**Elastic constant C11 across crystals that contain zinc: finding a suitable candidate**

The task is to find which of 9 crystals that contain zinc has an elastic constant C11 of 332 GPa, within 7 GPa. The elastic constant C11 is computed with SevenNet-l3i5 in SevenNet 0.13.0, one candidate at a time.

Earlier calculations give the following values of volume per atom for the candidates:

```
candidate,structure,volume per atom (Å³)
Mg2Zn3TeSe4,R3m,26.2
LiZnCu2,P4/mmm,12.8
ZnBeS2,I-42d,17.1
Zn3Cd2Se2S3,R3m,24.0
TiZnSeC,R3m,19.1
HfZn2GeO6,R3,10.9
TaNb3Zn2Ge4Sb2,I4mm,18.5
ZnCoTe2,P-3m1,20.1
Mg2Zn2SeS3,P3m1,22.6
```

We rely on a trend seen earlier for crystals that contain zinc: where the volume per atom is larger, the elastic constant C11 is mostly lower. This helps decide which candidate comes next. The calculation for ZnCoTe2, our first candidate, returns 111 GPa. The result falls short, so we pick HfZn2GeO6, with a smaller volume per atom of 10.9 Å³. Its result is 331 GPa. This is close enough to the target, and the search among the candidates ends here after two runs.